# Worked example: which biaxial strain in its plane yields the wanted ionisation energy for BiSbTe2S (single layer)

Our target is an ionisation energy of 5.29 eV for BiSbTe2S (single layer), with a tolerance of 0.01 eV. The quantity to vary is the biaxial strain in its plane. Calculations are done with PBE in GPAW. The allowed settings are -1, -0.5, 0 and +1 %, and no others.

Start with a run at 0 %. This gives 5.21 eV.

The value falls short of the target. We do not yet know the direction of change, so a second run is made at −1 %. The result is 5.12 eV.

A linear estimate from the last two runs gives about +0.89 %. The nearest setting we can use is +1 %. There the value is 5.29 eV.

The result agrees with the target 5.29 eV within the tolerance. We stop after three runs.